The aim is a mean nearest-neighbour distance of 2.1425 Å for Ba2SrTi3O9 (Cmmm), within 0.0007 Å, and the strain along [001] under uniaxial stress needed for it is determined by calculation (PBE, VASP). Only the settings -2.25, -1.5, -0.75 and 0 % are available for the runs.

A first run was made at -1.5 %, giving 2.1481 Å. It is known that stretching a crystal usually moves its atoms apart. As the current value is too high, -2.25 % is chosen for the next run, and a value of 2.1421 Å is obtained. The tolerance is met, so the search is ended here. By interpolation between the runs, a value of exactly 2.1425 Å is expected at about -2.200 %.